# Matching a target density of Ga2In2Te3Se (Fmm2) through adjustment of the biaxial strain in the (001) plane

Calculations with PET-OMAD-S+D3(BJ) in UPET are used to find the biaxial strain in the (001) plane at which the density of Ga2In2Te3Se (Fmm2) matches 6.88 g/cm³, with a tolerance of 0.01 g/cm³. Runs were possible at -2.25, -1.5, -0.75 and 0 % only, and the discussion below is confined to these settings.

As a starting point, the calculation at 0 % gives 6.74 g/cm³.

At -1.5 %, the calculation gives 6.87 g/cm³. This setting was selected because the preceding value was too low and because stretching a crystal usually lowers its density. This is sufficiently close to the target value of 6.88 g/cm³, and the search ends here.